## Dependence of the density of ZnTe (wurtzite) on pressure

The question is at which pressure the density of ZnTe (wurtzite) comes to 6.141 g/cm³ to within 0.030 g/cm³. It is answered by calculations with PBEsol in Quantum ESPRESSO. No setting other than 0, 2, 4 and 6 GPa can be used in the runs.

First setting: 0 GPa. Result: 5.740 g/cm³.

The current result is too low. It is known that pressure raises the density, so the search moves to 4 GPa, where the value is 6.134 g/cm³. With 6.134 g/cm³, the run at 4 GPa satisfies the target, so the search stops here after two runs.